The lattice parameter a of Ga4TeSe3 (P3m1) should come to 3.858 Å, within 0.005 Å. The pressure that achieves this is sought with PET-OMat-S+D3(BJ) in UPET. At 0, 1, 2, 3 and 4 GPa a run is possible, and at no other setting.

At 4 GPa, the first result is 3.767 Å.
Current value: too low. It is known that pressure usually shortens the lattice parameters. Accordingly, 2 GPa comes next and gives 3.810 Å.
Drawing a straight line through the last two results puts the target at about -0.2 GPa. The run at 0 GPa, the nearest setting, gives 3.860 Å.
Close enough to 3.858 Å. The search stops after three runs.